We look for the strain along [001] under uniaxial stress at which the volume per atom of Si (diamond) equals 19.824 Å³, allowing a tolerance of 0.020 Å³. The answer comes from calculations with modified Tersoff in LAMMPS 22 Jul 2025. The runs were limited to -2, -1, 0, +1 and +2 %, and any answer has to be chosen from among these settings.

The search starts at 0 %, and the value there is 20.002 Å³. Because stretching a crystal usually gives it more volume, a result that is too high tells us which side to search on. The next run uses -1 % and gives 19.915 Å³. The last two results, joined by a straight line, reach the target at about -2.0 %. Taking the nearest available setting, -2 %, gives 19.827 Å³. Since this lies within the tolerance, the search is finished.